### Search among films that contain selenium for a specified electron affinity

A crystal with an electron affinity of 3.67 eV, within a tolerance of 0.05 eV, is sought among 12 films that contain selenium. Calculations are performed one crystal at a time, with PBE in GPAW 26.7.0 with local orbitals. The crystal structures used here had previously been relaxed with PBEsol.

For each candidate, the band gap has been obtained in earlier calculations. These values are listed here.

```json
[
  {"candidate": "GaCuSe2(110)", "crystal structure": "I-42d", "film": "13.8 Å", "band gap (eV)": 0.881},
  {"candidate": "Si5Se2O8(001)", "crystal structure": "–", "film": "9 Å, Se at the surface", "band gap (eV)": 2.602},
  {"candidate": "NaBiSeS(11-20)", "crystal structure": "R3m", "film": "8.2 Å", "band gap (eV)": 1.671},
  {"candidate": "ZrHfSe4(100)", "crystal structure": "I-4m2", "film": "5.3 Å", "band gap (eV)": 0.761},
  {"candidate": "InCuSe2(110)", "crystal structure": "I-42d", "film": "4.1 Å", "band gap (eV)": 1.383},
  {"candidate": "Cd2TeSe(11-20)", "crystal structure": "P3m1", "film": "4.4 Å", "band gap (eV)": 2.428},
  {"candidate": "NaBiSe2(11-20)", "crystal structure": "R3m", "film": "4.9 Å", "band gap (eV)": 1.430},
  {"candidate": "Cu2GeSe3(100)", "crystal structure": "Imm2", "film": "4.0 Å", "band gap (eV)": 0.574},
  {"candidate": "SnPbSe2(11-20)", "crystal structure": "R-3m", "film": "8.5 Å", "band gap (eV)": 0.811},
  {"candidate": "OsSbSe(010)", "crystal structure": "P2_1/c", "film": "6.3 Å", "band gap (eV)": 0.224},
  {"candidate": "PbSe(001)", "crystal structure": "rock salt", "film": "9.2 Å", "band gap (eV)": 0.734},
  {"candidate": "GaCuSeS(010)", "crystal structure": "Cc", "film": "11.5 Å", "band gap (eV)": 1.154}
]
```

Among films that contain selenium, a larger band gap has mostly been found together with a smaller electron affinity in earlier results, and the search is guided accordingly.

1. Starting with OsSbSe(010), a value of 4.43 eV was obtained.
2. To bring the value down, the search moved to a larger band gap: InCuSe2(110), with 1.383 eV, gave 3.66 eV.

The result lies within the tolerance, and the crystal is taken as the one that was looked for.